Selection among crystals that contain lead of a crystal with a prescribed minimum direct gap

A minimum direct gap of 1.0 eV, within 0.1 eV, is to be found among 10 crystals that contain lead. Calculations with AM05 in ABINIT 10.8.3 are carried out for one candidate at a time. All calculations were performed on structures that had been relaxed with PBE beforehand.

The table below lists the known mean atomic mass of each candidate.

| candidate | structure | mean atomic mass (u) |
|---|---|---|
| TiSnPb2O6 | P4/mmm | 67.70 |
| ZrTiPb2O6 | P4/mmm | 64.95 |
| Pb6Se5S | C2/m | 139.18 |
| ZnPb2Te2S | P3m1 | 127.84 |
| CaTi2PbO6 | P4/mmm | 43.90 |
| HfTiPb2O6 | P4/mmm | 73.68 |
| Pb2TeS | P3m1 | 143.51 |
| Pb2SeS | P4/mmm | 131.36 |
| Pb2SeS | R3m | 131.36 |
| PbTiO3 | cubic perovskite | 60.61 |

Among crystals that contain lead, earlier results indicate that the minimum direct gap is mostly smaller where the mean atomic mass is higher. The candidates are selected with this in mind.

The calculation is first performed for ZrTiPb2O6, yielding a minimum direct gap of 1.7 eV. The value is too high. The next candidate is therefore ZnPb2Te2S, whose mean atomic mass is higher, at 127.84 u, and for which 1.0 eV is obtained. Since this value lies within the tolerance, the crystal is identified as the one that was sought, two runs having been made in all.